Finding a target density among crystals that contain aluminium

Here we search 14 crystals that contain aluminium for a density of 6.160 g/cm³, allowing 0.200 g/cm³. The calculations use rev-vdW-DF2 in VASP and treat one candidate at a time. Each candidate comes with a known mean atomic mass, listed here.

| candidate | mean atomic mass (u) |
|---|---|
| AlBAs2 (Pmm2) | 46.9 |
| Al4P3 (R-3m) | 28.7 |
| AlB3Sb2N2 (P3m1) | 41.4 |
| Al3B5Sb8 (Imm2) | 69.3 |
| AlNi (P-3m1) | 42.8 |
| MgAlSi (P4/nmm) | 26.5 |
| TaAlO4 (P-4m2) | 45.3 |
| ScAlB2N4 (P3m1) | 18.7 |
| AlPN2 (C2/m) | 21.5 |
| AlFeBi2O6 (Pmm2) | 59.7 |
| Al2CuAg (P2/m) | 56.3 |
| AlB3As2N2 (Pmm2) | 29.7 |
| YAl2BN4 (P3m1) | 26.2 |
| AlB4P2N3 (Cm) | 17.4 |

The choice is guided by what earlier results show for crystals that contain aluminium. Within this group, a higher mean atomic mass mostly comes with a higher density. For MgAlSi, the first crystal we calculate, the density is 2.434 g/cm³. This is too low, so we turn to a crystal with a higher mean atomic mass: AlFeBi2O6, whose mean atomic mass is 59.7 u. It gives 7.752 g/cm³. From a linear estimate based on the last two runs, the target should lie at a mean atomic mass near 49.8 u. The closest candidate left is AlBAs2, with 46.9 u. Its result is 3.625 g/cm³. The last two results give a linear estimate. The target should lie at a mean atomic mass of about 54.8 u. Among those left, Al2CuAg is closest at 56.3 u. It yields 6.170 g/cm³. This is close enough to the target, so we have found the crystal in question.